**Finding the strain along [111] under uniaxial stress that gives CaIn (CsCl type) a chosen transverse strain**

For CaIn (CsCl type), we search for the strain along [111] under uniaxial stress that gives a transverse strain of 0.20 % within 0.02 %. The calculations use PET-MAD-S 1.6 in UPET 0.3.1. The available settings are -2, -1, +1 and +2 %, and no others.

Our first run uses -1 % and returns 0.10 %. The current result is too low. It is known that a crystal that is stretched in one direction usually shrinks across it. The search accordingly steps to -2 %, where the value becomes 0.20 %. With this value inside the tolerance, no further run is needed.